## Mn2InB2 (Cmmm): control of the volume per atom by variation of the share of Mn replaced by V

For Mn2InB2 (Cmmm), the share of Mn replaced by V is sought at which a volume per atom of 10.498 Å³ is obtained, with a tolerance of 0.050 Å³. All runs were carried out with PBEsol in GPAW. The set of settings for which runs are possible is limited to 0, 25, 50 and 100 %.

The search is started at 50 %, which yields 10.707 Å³. With the value too high and the direction of change not yet known, a second setting, 25 %, is tried. This gives 10.527 Å³. The result therefore agrees with the target of 10.498 Å³ within the tolerance, so no further runs were made. In total, two runs were required.